**Searching among crystals of two elements for a crystal with a chosen bulk modulus**

Target for this search: a bulk modulus of 279.54 GPa, within 8.00 GPa, among 8 crystals of two elements. Candidates are calculated in turn with SOGGA11 in VASP 6.6.1.

Earlier calculations already provide volume per atom for all candidates, summarised in this table.

<table>
<tr><th>candidate</th><th>structure</th><th>volume per atom (Å³)</th></tr>
<tr><td>HfN</td><td>rock salt</td><td>11.553</td></tr>
<tr><td>TaP</td><td>rock salt</td><td>16.712</td></tr>
<tr><td>ThBi</td><td>NiAs type</td><td>33.801</td></tr>
<tr><td>TaAs</td><td>rock salt</td><td>18.658</td></tr>
<tr><td>ThBi</td><td>CsCl type</td><td>28.686</td></tr>
<tr><td>CoGe2</td><td>fluorite</td><td>15.451</td></tr>
<tr><td>CoSi2</td><td>fluorite</td><td>13.089</td></tr>
<tr><td>TaN</td><td>rock salt</td><td>10.642</td></tr>
</table>

Guiding the choice is a rule from earlier results for crystals of two elements: as volume per atom rises, bulk modulus mostly falls.

A first calculation on CoGe2 yields 120.86 GPa.

Too low. Next is TaN, whose volume per atom of 10.642 Å³ is smaller, with a result of 349.53 GPa.

Next, HfN is chosen, since its volume per atom of 11.553 Å³ lies nearest to the 12.114 Å³ given by a straight line through the last two results. It gives 283.15 GPa.

That matches 279.54 GPa closely enough, so the search stops after three runs.